Identifying a crystal with a prescribed ionisation energy among sheets that contain platinum

The aim is to identify which of 10 sheets that contain platinum has an ionisation energy of 5.50 eV, to within 0.08 eV. The ionisation energy is calculated with HSE06@PBE in GPAW, one candidate at a time. Structural relaxation had been carried out beforehand with PBE+D3(BJ), and the resulting structures were used without further change. Earlier calculations provide the band gap for every candidate. These values are collected below.

<table>
<tr><th>candidate</th><th>form</th><th>band gap (eV)</th></tr>
<tr><td>PdPtCl4</td><td>2 layers</td><td>2.441</td></tr>
<tr><td>HfPtS4</td><td>single layer</td><td>1.536</td></tr>
<tr><td>HfPtSe4</td><td>single layer</td><td>1.215</td></tr>
<tr><td>Hf4PtSe2S8</td><td>single layer</td><td>1.607</td></tr>
<tr><td>HfPt2Se6</td><td>2 layers</td><td>1.050</td></tr>
<tr><td>PtTe2</td><td>turned 180°, Te over Te</td><td>0.617</td></tr>
<tr><td>PtS2</td><td>parallel, S over Pt</td><td>1.979</td></tr>
<tr><td>PtO2</td><td>2 layers</td><td>3.042</td></tr>
<tr><td>PtSe2</td><td>parallel, Se over Pt</td><td>1.029</td></tr>
<tr><td>PtSnS4</td><td>3 layers</td><td>1.855</td></tr>
</table>

Earlier results for sheets that contain platinum show that those with a larger band gap mostly also have a higher ionisation energy. This tendency guides the choice of candidates here. For PtSe2, the first crystal considered, the ionisation energy comes out as 5.39 eV. To raise the result, a candidate with a larger band gap is selected, namely HfPt2Se6 (1.050 eV). It yields 5.57 eV. This crystal is therefore the one that was sought, and the search ends after two runs.